The aim is to find the share of Se replaced by As at which the lattice parameter b of MgZn4Te2Se3 (Cm) reaches 4.110 Å, within 0.007 Å, using r2SCAN+D4 calculations in the unnamed code. Runs are possible only at the following settings: 0, 6.67, 11.11 and 16.67 %.

Starting at 0 %, the calculation gives 4.165 Å.

Starting from an end setting gave a result that is too high. The search therefore proceeds in the one direction left open, to 6.67 %, where the result is 4.144 Å.

The linear estimate through the last two points is about 17.5 %. At 16.67 %, the nearest setting available, the result is 4.093 Å.

From the last two runs, a straight line puts the target at about 13.3 %. Closest to that is 11.11 %, with a result of 4.126 Å.

No available setting gives a result within the tolerance. The target 4.110 Å falls between the results for 11.11 % and 16.67 %, two neighbours, and 11.11 % comes closest at 4.126 Å. Interpolating in a straight line gives about 13.8 %.